Our task is to find, among 17 crystals of three elements, a crystal whose maximum zone-centre phonon frequency without LO shift equals 135.98 cm⁻¹ within 10.00 cm⁻¹. Calculations with r2SCAN in GPAW are carried out for one candidate at a time. Earlier calculations provide the volume per atom for every candidate. These values are collected below.

```json
[
  {"candidate": "LiPd2As", "structure": "Heusler", "volume per atom (Å³)": 14.233},
  {"candidate": "Sn3Te2Se", "structure": "P-3m1", "volume per atom (Å³)": 30.379},
  {"candidate": "BaAlGe", "structure": "P-6m2", "volume per atom (Å³)": 28.637},
  {"candidate": "CaAgAs", "structure": "P-62m", "volume per atom (Å³)": 21.457},
  {"candidate": "GaInAs2", "structure": "P-4m2", "volume per atom (Å³)": 25.552},
  {"candidate": "Al2CoIr", "structure": "Heusler", "volume per atom (Å³)": 12.547},
  {"candidate": "RbZn4As3", "structure": "P4/mmm", "volume per atom (Å³)": 22.330},
  {"candidate": "Hg3Se2S", "structure": "I-4m2", "volume per atom (Å³)": 28.614},
  {"candidate": "Al2AsP", "structure": "P3m1", "volume per atom (Å³)": 21.741},
  {"candidate": "Ga3AlAs4", "structure": "Amm2", "volume per atom (Å³)": 22.914},
  {"candidate": "TaNbP2", "structure": "P-6m2", "volume per atom (Å³)": 15.929},
  {"candidate": "Ca2FeH6", "structure": "Fm-3m", "volume per atom (Å³)": 9.488},
  {"candidate": "Cs2IBr", "structure": "Heusler", "volume per atom (Å³)": 45.123},
  {"candidate": "Al5AsP4", "structure": "I-4", "volume per atom (Å³)": 21.024},
  {"candidate": "Hg3TeS2", "structure": "P3m1", "volume per atom (Å³)": 29.267},
  {"candidate": "NaGaTe2", "structure": "I4/mcm", "volume per atom (Å³)": 29.024},
  {"candidate": "LiAl2Pd", "structure": "Heusler", "volume per atom (Å³)": 13.996}
]
```

Earlier results for crystals of three elements show that those with a larger volume per atom mostly have a lower maximum zone-centre phonon frequency without LO shift. This guides the choice of the next candidate. The first calculation, for NaGaTe2, yields a maximum zone-centre phonon frequency without LO shift of 233.53 cm⁻¹. Since the value is too high, the next candidate should have a larger volume per atom. We choose Sn3Te2Se (30.379 Å³), which gives 141.58 cm⁻¹. The value is within the tolerance of the target, and this crystal is the one sought.